The search covers 9 crystals that contain titanium, looking for one with a formation energy of -1.52 eV/atom, within 0.07 eV/atom. Each candidate is calculated separately with r2SCAN in VASP.

The following table lists the mean nearest-neighbour distance of the candidates, known from earlier calculations.

| candidate | structure | mean nearest-neighbour distance (Å) |
|---|---|---|
| TiAl5CoW | P4/mmm | 2.635 |
| Ba2TiPbO6 | P4mm | 2.155 |
| Zr2Ti2Si5Ge3 | C2 | 2.619 |
| TiAl6Mo | Cmmm | 2.679 |
| HfTi4N5 | I4/m | 2.109 |
| Ti3IrSi4 | Pm | 2.476 |
| ZrTiCN | R3m | 2.214 |
| TiTa2NbSi4 | Pmm2 | 2.608 |
| Ti3N2 | R-3c | 2.069 |

Within crystals that contain titanium, earlier results link a larger mean nearest-neighbour distance to a higher formation energy in most cases. That link steers the choice.

We begin with TiTa2NbSi4. Its formation energy comes out as -0.33 eV/atom.

That is too high, so the next candidate should have a smaller mean nearest-neighbour distance: ZrTiCN, at 2.214 Å. It gives -1.51 eV/atom.

This crystal meets the target, and the search stops here.